The question addressed here is what share of Sn replaced by Zr gives SnO2 (rutile) a lattice parameter a of 4.76 Å, allowing a deviation of 0.01 Å. It is answered by calculations with r2SCAN in VASP. Runs can be carried out at 0, 25, 50, 75 and 100 % and at no other settings.

At 25 %, the initial calculation yields 4.80 Å. A second run at 50 % is needed to find the direction, since the value so far is too high. It returns 4.82 Å. The last step went in the wrong direction, so the next run is made on the other side, at 0 %, giving 4.77 Å. This result is close enough to the target, within the stated tolerance, and the search ends at this point.